Target: a minimum direct gap of 1.530 eV (within 0.040 eV) for H2C3S2 (P2_1/c). The pressure is varied and each setting is calculated with HSE06+D3(BJ) in VASP. Structures used here come from an earlier relaxation with r2SCAN+D3(BJ). The answer is limited to the computed settings, which are 0, 2, 4, 6 and 8 GPa.

Starting at 6 GPa, the run gives 1.630 eV. Above target, direction unknown: a run at 4 GPa gives 1.779 eV. A straight line through the last two runs reaches the target at about 7.3 GPa. The nearest available setting, 8 GPa, gives 1.504 eV. This value is close enough to 1.530 eV, so no further runs are needed. Total: three runs.